### A target electron affinity among films that contain arsenic

I have 11 films that contain arsenic to choose from and want one with an electron affinity of 4.55 eV, within 0.04 eV. The electron affinity is calculated with PBE+D3(BJ) in CP2K, candidate by candidate. The crystal structures used here had already been relaxed with PBE. For each candidate, the band gap is known from earlier calculations and is given here.

```
candidate           crystal structure                    film  band gap (eV)
Al2AsP(11-20)                     R3m                  11.9 Å          1.142
Al3In2Sb4As(11-20)                R3m                   6.7 Å          0.262
In2AsP(11-20)                     R3m                   8.6 Å          0.996
Ga3SbAs2(11-20)                  P3m1                   8.4 Å          0.881
AlInAsP(11-20)                    R3m                   6.2 Å          0.523
GaIn2AsP2(010)                   Imm2                   8.3 Å          0.944
GaIn2SbAs2(11-20)                P3m1                   4.4 Å          1.294
Al3B3AsN5(11-20)                    –  9 Å, As at the surface          1.462
Ga2In3As5(010)                     Cm                   4.2 Å          1.530
Al2InAs2P(100)                   Imm2                   8.2 Å          1.256
Al3As2P(11-20)                   P3m1                   8.0 Å          1.268
```

Earlier results for films that contain arsenic show that those with a larger band gap mostly have a smaller electron affinity. I use this to guide my choice.

First I calculate Al3B3AsN5(11-20), which gives 3.55 eV.

Too low, so the next candidate should have a smaller band gap. I pick AlInAsP(11-20), with 0.523 eV, which gives 4.75 eV.

Too high, so the next candidate should have a larger band gap. I pick Ga3SbAs2(11-20), with 0.881 eV, which gives 3.80 eV.

If the results so far and the search rule are right, the wanted crystal has a band gap between 0.523 eV and 0.881 eV. I find no untried candidate in that range, so I end the search here. The closest I got was AlInAsP(11-20), at 4.75 eV, against a target of 4.55 eV.